Among 12 crystals that contain zirconium, we seek one with a volume per atom of 14.646 Å³ to within 0.300 Å³, calculating the volume per atom with r2SCAN in the unnamed code for one candidate at a time. For each candidate, the mean atomic mass is available in advance and is shown below.

| candidate | mean atomic mass (u) |
|---|---|
| BaLaZr2O6 (Fm-3m) | 55.5 |
| Zr4Ti4Ag3Hg (I4mm) | 90.0 |
| ZrHfSiGeO8 (I-4) | 41.5 |
| ZrTiN2 (P4/mmm) | 41.8 |
| Zr2HfTiO8 (Cmm2) | 44.7 |
| ZrSiC2 (P3m1) | 35.8 |
| ZrHf3Si4S4 (I4mm) | 72.3 |
| ZrPtGe2 (Pmn2_1) | 107.9 |
| ZrZn4Sb2As2 (P4/mmm) | 82.9 |
| Zr3AlN (Cmcm) | 62.9 |
| Zr3C2 (R-3m) | 59.5 |
| Zr2C (R-3m) | 64.8 |

Among crystals that contain zirconium, previous calculations show that a higher mean atomic mass generally accompanies a larger volume per atom. The selection is informed by this correlation. For the first candidate, ZrPtGe2, the calculated volume per atom is 17.969 Å³. Since the result lies above the target, the next candidate should have a lower mean atomic mass. The choice is Zr4Ti4Ag3Hg (90.0 u), giving 19.388 Å³. With Zr4Ti4Ag3Hg, the result diverges from the target despite the rule of thumb, suggesting that factors other than the mean atomic mass also play a role. The search goes on. With the value too high, a lower mean atomic mass is sought, and Zr3AlN (62.9 u) is selected. It returns 17.495 Å³. With the value too high, a lower mean atomic mass is sought, and Zr2HfTiO8 (44.7 u) is selected. It returns 12.150 Å³. The last two results, joined by a straight line, point to a mean atomic mass of about 53.2 u. Among the candidates left, BaLaZr2O6 is nearest, with 55.5 u, and gives 14.606 Å³. Agreement with 14.646 Å³ is achieved within the tolerance, identifying this crystal as the one sought.